At what pressure does the reflectance at 589 nm of SrSnO3 (I4/mcm) come to 13.83 %, give or take 0.10 %? This search answers the question with PBEsol calculations run in VASP. Runs are available at 0, 1.5, 3 and 6 GPa and at no other settings.

A first calculation at 0 GPa returns 14.83 %. With the first run at a limit of the range and its value too high, the remaining choices all lie on one side. The run at 1.5 GPa yields 14.41 %. A straight line through the last two runs reaches the target at about 3.6 GPa. The nearest available setting is 3 GPa, which gives 14.08 %. The last step went the right way but not far enough, so the next run is at 6 GPa, further on. It gives 13.60 %. The target of 13.83 % is bracketed by the results of the adjacent settings 3 GPa and 6 GPa, and neither result lies within the tolerance. This ends the search without a match. The best available is 6 GPa, with 13.60 %, while a straight line between the two results gives about 4.6 GPa as the setting that would reach the target.

Each of the runs above appears in the table below, in the order it was made.

| pressure (GPa) | reflectance at 589 nm (%) |
|---|---|
| 0 | 14.83 |
| 1.5 | 14.41 |
| 3 | 14.08 |
| 6 | 13.60 |